### A search among crystals that contain zinc for a prescribed effective hole mass

The question addressed is which of 10 crystals that contain zinc reaches an effective hole mass of 0.20 mₑ, within 0.02 mₑ. The effective hole mass is obtained candidate by candidate from PBE calculations in GPAW.

Values of the band gap from earlier calculations are listed below for all candidates.

```
candidate    structure  band gap (eV)
ZnAl2P2I2           P1           0.92
ZnS             P6_3mc           2.04
MgZnSe2           Cmmm           1.78
MgZn6CdO8         Imm2           0.87
Zn2Cd3HgS6        P3m1           0.76
ZnCd3TeSe3         R3m           0.50
Mg2Zn2TeSe3       Fmm2           1.55
Zn2CdHgS4        P-42m           0.91
Zn3Te2Se        P6_3mc           0.56
MgZn2CdTe4          Pm           0.97
```

For crystals that contain zinc, earlier results indicate that the effective hole mass is mostly larger where the band gap is larger. This trend is used to choose the next candidate. For MgZn6CdO8, the first candidate, the effective hole mass comes out as 0.53 mₑ. The value is above the target. A smaller band gap is therefore sought, and ZnCd3TeSe3 (0.50 eV) is calculated next, giving 0.16 mₑ. A linear estimate from the last two results places the target near a band gap of 0.54 eV. The nearest remaining candidate is Zn3Te2Se, with 0.56 eV, which yields 0.20 mₑ. This result matches the target within the tolerance, so the crystal is the one being looked for. The search required three runs.